**Finding the biaxial strain in the (100) plane that gives Cd3Pt3SnSb (Pm) a target mean nearest-neighbour distance**

At what biaxial strain in the (100) plane does the mean nearest-neighbour distance of Cd3Pt3SnSb (Pm) come to 2.7212 Å, within 0.0006 Å? To find out, we ran PBE calculations in VASP 6.6.1 at several settings. The calculations can only be carried out at -2, -1, 0, +1 and +2 %, so the answer has to come from among these settings.

At 0 %, the first calculation yields 2.7265 Å.

Our current value is too high. Physics points the way here: stretching a crystal usually moves its atoms apart. Following that, we moved to -2 % and obtained 2.7212 Å.

With that, the result sits within the tolerance of the target, and the search closes after two runs.